**Finding the strain along [110] under uniaxial stress at which Pd8PI (P-4) reaches a target transverse strain**

The aim is the strain along [110] under uniaxial stress at which Pd8PI (P-4) has a transverse strain of -0.70 %, to within 0.08 %. Calculations use PET-MAD-S 1.6 in UPET. Only the settings -2, -1, +1 and +2 % are available for calculation, and no values in between can be run.

A first run at -2 % yields 0.84 %.

It is known that a crystal that is stretched in one direction usually shrinks across it. Because the current value is too high, the next run used +1 % and obtained -0.38 %.

The last two runs, joined by a straight line, point to about +1.8 %. At +2 %, the nearest available setting, the result is -0.75 %.

Since the result is within the tolerance, the search ends.